## Choice of thickness of a film with (0001) faces for a target mean nearest-neighbour distance of MgCuO3 (R-3)

The mean nearest-neighbour distance of MgCuO3 (R-3) should reach 1.9359 Å, within 0.0005 Å. The thickness of a film with (0001) faces needed for this is found by PBE calculations in the unnamed code. Calculations are available only at 4.6, 9.1, 13.7 and 18.2 Å.

The first run, at 9.1 Å, gives 1.9343 Å. Since the value is too low and one point gives no direction, 4.6 Å is tried next, giving 1.9320 Å. Going the other way, a run at 13.7 Å yields 1.9360 Å. The result meets the target of 1.9359 Å within tolerance, so the search stops here, after three runs.

The runs described above are collected below in the order performed.

\begin{tabular}{lr}
\hline
thickness (Å) & mean nearest-neighbour distance (Å) \\
\hline
9.1 & 1.9343 \\
4.6 & 1.9320 \\
13.7 & 1.9360 \\
\hline
\end{tabular}